# The biaxial strain in the (11-20) plane at which Al3CoCu (P3m1) reaches the wanted in-plane stress

The aim was an in-plane stress of -3.404 GPa for Al3CoCu (P3m1), within 0.600 GPa, by adjusting the biaxial strain in the (11-20) plane. All runs were PBEsol calculations in VASP. The set-up only allows runs at -2, -1, +1 and +2 %, so I can't check any intermediate values.

At +1 %, the starting point, the result was 2.734 GPa. So far the value had come out too high. As more stretching needs more tensile stress, the sensible next step was -2 %, and that run gave -6.404 GPa.

Drawing a straight line through the last two results gives about -1.0 % for the target. The closest setting I could use was -1 %, and there the result was -3.038 GPa. That falls within the tolerance, so no further runs were needed.